Finding the shear strain between [010] and [001] that gives Ga2TeSeS (Cc) the wanted minimum direct gap

The question here is at which shear strain between [010] and [001] the minimum direct gap of Ga2TeSeS (Cc) reaches 1.76 eV, within 0.01 eV. We answer it with PBEsol calculations in VASP. Only a fixed set of settings is available for runs, namely 0, +1.5, +3 and +4.5 %.

The first run, at +4.5 %, gives 1.71 eV. The first run already used the setting at one end of the range, and the result came out too low. That leaves only the settings on one side, so the next run uses +3 %, which gives 1.77 eV. With that, the result is inside the tolerance and no further runs are needed.